Target: a lattice parameter c of 5.47 Å (tolerance 0.01 Å) for Co2Ni2GePb (P3m1), to be reached by adjusting the pressure. Method PBEsol, code CP2K. Only the settings 0, 2.5, 5 and 10 GPa are available for runs.

The search begins at 0 GPa, which gives 5.77 Å.

Value too high. The correction follows from the fact that pressure usually shortens the lattice parameters, so 2.5 GPa is run next and gives 5.66 Å.

A straight line through the last two runs reaches the target at about 6.8 GPa. The nearest available setting is 5 GPa, which gives 5.58 Å.

From the last two runs, a linear estimate gives roughly 8.4 GPa. The closest setting that can be used is 10 GPa. It yields 5.47 Å.

This matches the target within tolerance. Four runs in total.

All runs from the text above, in order of execution, are collected in the table below.

```
pressure (GPa),c (Å)
0,5.77
2.5,5.66
5,5.58
10,5.47
```